Target: an ionisation energy of 6.2 eV, within 0.1 eV, among 9 films that contain chlorine. Each candidate is calculated separately with r2SCAN in VASP 6.6.1.

For each candidate, the band gap from earlier calculations is as follows.

```
candidate      crystal structure    film  band gap (eV)
Li2HCl(11-20)               R-3m   8.3 Å           4.17
InCl(001)                   Cmcm  11.2 Å           2.00
CaClF(11-20)            P6_3/mmc   5.9 Å           5.70
ThCl4(110)              I4_1/amd  17.9 Å           4.10
RbK2Cl3(010)                Immm   6.4 Å           5.62
K5Br2Cl3(100)               C2/m   6.6 Å           3.93
Mg2PCl(11-20)              P-6m2  13.4 Å           1.97
CsAgCl2(001)                Cmcm  11.1 Å           3.27
BaClF(100)                P4/nmm   4.4 Å           6.32
```

In earlier results for films that contain chlorine, band gap and ionisation energy mostly rise together, with a larger band gap corresponding to a higher ionisation energy. Candidates are chosen accordingly.

First, CaClF(11-20) is calculated, giving 6.9 eV. Since the result exceeds the target, the search turns to Li2HCl(11-20), whose band gap is smaller, at 4.17 eV. Its result is 5.5 eV. Since the result falls short of the target, the search turns to RbK2Cl3(010), whose band gap is larger, at 5.62 eV. Its result is 6.4 eV. The closest result was that of RbK2Cl3(010), 6.4 eV. By the computed values and the search rule, the wanted band gap lies between 4.17 eV and 5.62 eV. The list of untried candidates contains none in this range, and the search ends here without a match.